Finding the biaxial strain in the (100) plane at which NbAlO4 (P2_12_12) attains a chosen mean nearest-neighbour distance

I sought the biaxial strain in the (100) plane at which the mean nearest-neighbour distance of NbAlO4 (P2_12_12) reaches 1.942 Å within 0.001 Å, using SevenNet-l3i5 calculations in SevenNet. Calculations can be carried out only at the following settings: -1, -0.5, 0, +0.5 and +1 %.

The first run, at +0.5 %, gave 1.947 Å. Given that stretching a crystal usually moves its atoms apart, and that the value so far was too high, the appropriate next setting was −0.5 %. At this setting I found 1.942 Å. This is close enough to 1.942 Å to fall within the tolerance, so no further runs were needed.